### A crystal with the wanted electron affinity among films that contain oxygen

Target: an electron affinity of 4.016 eV, within 0.100 eV, among 8 films that contain oxygen. Each candidate is calculated separately with LDA in CP2K. The geometries used here were relaxed with PBE first. From earlier calculations, the band gap of each candidate is already known:

```
candidate,crystal structure,film,band gap (eV)
CO2(100),P4_12_12,4.1 Å,4.686
Mg3Zn4Cd2O9(010),–,"15 Å, Cd at the surface",0.801
Y2Si2O7(110),C2/m,16.3 Å,4.070
ScZnInO4(11-20),R3m,6.9 Å,1.625
Ge2N2O(010),Cmc2_1,5.8 Å,1.463
KIO4(001),I4_1/a,9.7 Å,2.634
SiGeO4(110),C222_1,10.2 Å,3.833
Al2O3(0001),R-3c,8.7 Å,4.731
```

Past results on films that contain oxygen point one way. A larger band gap usually comes with a smaller electron affinity, and that helps decide what to try.

The first run is for Y2Si2O7(110): 2.598 eV. Too low. Going to a smaller band gap, I picked KIO4(001) (2.634 eV), which gives 5.255 eV. The result is above the target, so the next candidate should have a larger band gap. SiGeO4(110) has 3.833 eV and comes out at 4.899 eV. Nothing found after three runs. The goal was 4.016 eV, and the results point to a band gap somewhere between 3.833 eV and 4.070 eV. No candidate left to try sits in that range. The nearest value came from SiGeO4(110), with 4.899 eV.